# Screening crystals of three elements for a target maximum zone-centre phonon frequency without LO shift

Here we search 11 crystals of three elements for a maximum zone-centre phonon frequency without LO shift of 806.25 cm⁻¹, allowing 20.00 cm⁻¹ either way. Every calculation is a PET-MAD-S 1.6 run in UPET, made for one candidate before moving on. From earlier calculations, the bulk modulus of each candidate is already known, as listed below.

| candidate | bulk modulus (GPa) |
|---|---|
| Ti3Nb2Al3 (P6_3/mcm) | 116.5 |
| MoSn3S8 (R-3m) | 41.0 |
| Cs3RbF4 (Im-3m) | 31.4 |
| HfPtSi2 (Pmn2_1) | 160.5 |
| WSiGe (Cmcm) | 190.0 |
| BaZn2Si2 (Imm2) | 59.1 |
| RuWO4 (Cmmm) | 234.1 |
| TiTaSi2 (R-3m) | 139.3 |
| Al2GaF9 (P-3m1) | 129.0 |
| KSnP (P6_3mc) | 30.9 |
| ZnSiN2 (R-3m) | 249.3 |

We are guided by earlier results for crystals of three elements: within this group, a higher bulk modulus mostly goes with a higher maximum zone-centre phonon frequency without LO shift.

Starting with TiTaSi2, the calculation gives 400.75 cm⁻¹.

The target has not been reached, and so the next choice is ZnSiN2, with a higher bulk modulus (249.3 GPa). This gives 792.64 cm⁻¹.

So this is the crystal we were seeking, and no further candidates need be examined.